Using PBE in CP2K 2026.2, we look for the biaxial strain in the (100) plane that brings the mean nearest-neighbour distance of W3Mo2 (Fmmm) to 2.7337 Å, allowing a tolerance of 0.0020 Å. Calculations are available only at the following settings: -3.6, -2.4, -1.2 and 0 %.

A first calculation at 0 % gives a value of 2.7464 Å. The current value is too high, and the physics offers a clear guide here: stretching a crystal usually moves its atoms apart. Following this, the search turns to -1.2 %, where the value is 2.7325 Å. With the result now inside the tolerance, the search ends. It required two runs in all.